### Finding a crystal with a chosen bulk modulus among crystals that contain sulfur

In this example we had 10 crystals that contain sulfur and wanted to find one with a bulk modulus of 55 GPa, within 2 GPa. We calculated the bulk modulus with PBEsol in CP2K, one candidate at a time.

The volume per atom of each candidate was already known from earlier calculations. We listed these values in the table below.

```json
[
  {"candidate": "Pb4Te2SeS", "structure": "Pmmm", "volume per atom (Å³)": 31.787},
  {"candidate": "SnSO", "structure": "P2_13", "volume per atom (Å³)": 16.467},
  {"candidate": "PbS", "structure": "rock salt", "volume per atom (Å³)": 26.436},
  {"candidate": "Hf2P2S", "structure": "P-3m1", "volume per atom (Å³)": 18.408},
  {"candidate": "Sc2AlGaS5O", "structure": "Cm", "volume per atom (Å³)": 18.257},
  {"candidate": "Zn4TeSeS2", "structure": "P3m1", "volume per atom (Å³)": 22.438},
  {"candidate": "Zr2SiGeS2", "structure": "P-4m2", "volume per atom (Å³)": 17.071},
  {"candidate": "Cd3TeSeS", "structure": "P3m1", "volume per atom (Å³)": 29.625},
  {"candidate": "Pb2SeS", "structure": "P4/mmm", "volume per atom (Å³)": 28.188},
  {"candidate": "GePbTeS", "structure": "R3m", "volume per atom (Å³)": 26.870}
]
```

Our choice was guided by earlier results for crystals that contain sulfur. In those, a larger volume per atom had mostly come with a lower bulk modulus. The first candidate was Cd3TeSeS, and its bulk modulus came out as 48 GPa. Since the value was too low, the next candidate needed a smaller volume per atom. We took Pb2SeS (28.188 Å³), which gave 54 GPa. Its result fell within the tolerance of the target, and we ended the search after two runs.